Using PET-OMat-S in UPET, we look for the strain along [100] under uniaxial stress that brings the volume per atom of HfMoP2 (Imm2) to 16.159 Å³, within 0.009 Å³. We restrict the search to -3.6, -2.4, -1.2 and 0 %, since these are the only settings at which a run is possible.

We begin at −3.6 %, which gives 15.975 Å³. So far the result is too low. We know that stretching a crystal usually gives it more volume. This points us to −1.2 %, and the run there gives 16.095 Å³. A straight line through the last two runs reaches the target at about +0.1 %. The nearest available setting is 0 %, which gives 16.153 Å³. This result meets the target within the tolerance, and the search ends.